**The isotropic strain at which TiAl3 (I4/mmm) reaches a given shortest interatomic distance**

For TiAl3 (I4/mmm), the question is which isotropic strain brings the shortest interatomic distance to 2.70 Å, within 0.01 Å. Runs with r2SCAN in the unnamed code settle it. We are restricted to the settings 0, +1.1, +3.5, +4.74 and +5.74 %, since these are the only ones for which calculations can be run.

We begin at +4.74 % and obtain 2.83 Å. The value so far is too high. Since stretching the lattice lengthens the bonds, the next setting lies on the side that corrects this, and it is +1.1 %. It gives 2.73 Å. Drawing a straight line through the last two results, we expect the target at about 0.0 %. The closest setting we can use is 0 %. It gives 2.70 Å. The target of 2.70 Å is thus met within the tolerance, and the search ends.

Taken together, the runs just described form the sequence shown in the table below.

```
strain (%)  shortest distance (Å)
4.74                         2.83
1.1                          2.73
0                            2.70
```